Of 9 crystals of space group P4/mmm that contain indium, one was sought with a basal-plane product of resistivity and mean free path of 6.085 ×10⁻¹⁶ Ω m², within 0.300 ×10⁻¹⁶ Ω m². The basal-plane product of resistivity and mean free path was calculated candidate by candidate, using PBEsol in VASP 6.6.1.

Values of volume per atom from earlier calculations, one per candidate:

| candidate | volume per atom (Å³) |
|---|---|
| In2CuRh | 16.33 |
| Ti3In | 17.56 |
| AlIn | 21.21 |
| In5Ag | 23.64 |
| Ti2InW | 17.00 |
| InCuPd2 | 14.97 |
| Ta3In | 18.38 |
| LiInPt2 | 15.25 |
| InNiAu2 | 16.08 |

Earlier results for crystals of space group P4/mmm that contain indium showed that those with a larger volume per atom mostly had a smaller basal-plane product of resistivity and mean free path. This guided the choice of candidates.

1. Started with Ti2InW, which gave 13.266 ×10⁻¹⁶ Ω m².
2. The last result was above the target. Next was AlIn, chosen for its larger volume per atom of 21.21 Å³, and it gave 6.141 ×10⁻¹⁶ Ω m².

The search ended with AlIn, whose result of 6.141 ×10⁻¹⁶ Ω m² met the target. Total: two runs.